The question here is which of 13 crystals that contain selenium reaches an elastic constant C11 of 100.52 GPa, give or take 3.00 GPa. We calculated the elastic constant C11 one candidate at a time, using MACE-MPA-0+D3(BJ) in MACE. We start from the formation energies of the candidates, which were calculated before:

```json
[
  {"candidate": "Hf3Se5S (P31m)", "formation energy (eV/atom)": -1.44},
  {"candidate": "In4Se3S (R3m)", "formation energy (eV/atom)": -0.52},
  {"candidate": "Mg6TeSeO12 (R-3)", "formation energy (eV/atom)": -2.28},
  {"candidate": "Al2SeS (P3m1)", "formation energy (eV/atom)": -0.77},
  {"candidate": "SbAsTe2Se (R3m)", "formation energy (eV/atom)": -0.13},
  {"candidate": "Al4In4Te2Se3S3 (P3m1)", "formation energy (eV/atom)": -0.51},
  {"candidate": "ZrHfSeS3 (P3m1)", "formation energy (eV/atom)": -1.60},
  {"candidate": "Ga2In2TeSe3 (P3m1)", "formation energy (eV/atom)": -0.46},
  {"candidate": "Hf2SeS3 (P3m1)", "formation energy (eV/atom)": -1.62},
  {"candidate": "Cs2Zn3SeN2 (P6/mmm)", "formation energy (eV/atom)": -0.11},
  {"candidate": "ZnCd4TeSe4 (R3m)", "formation energy (eV/atom)": -0.52},
  {"candidate": "Mg3Zn2Se5 (I4/mmm)", "formation energy (eV/atom)": -0.98},
  {"candidate": "MnCdSe2 (R3m)", "formation energy (eV/atom)": -0.51}
]
```

To pick candidates, we used a trend from earlier results for crystals that contain selenium. There, a higher formation energy mostly comes with a lower elastic constant C11.

We started with ZnCd4TeSe4, which gives 64.67 GPa.

This is too low, so next we tried a crystal with a lower formation energy: Mg3Zn2Se5, whose formation energy is -0.98 eV/atom. It gives 135.16 GPa.

A straight line through the last two results puts the target at a formation energy of about -0.75 eV/atom. Of the candidates left, Al2SeS (P3m1) comes nearest (-0.77 eV/atom), and it gives 97.50 GPa.

We made three runs in total and did not find the crystal we were after. From what we have seen so far, and following the rule that guided the search, its formation energy should be somewhere between -0.98 eV/atom and -0.77 eV/atom. Unfortunately, no candidate we have not tried yet lies between those two values. The best we managed was 97.50 GPa, for Al2SeS (P3m1).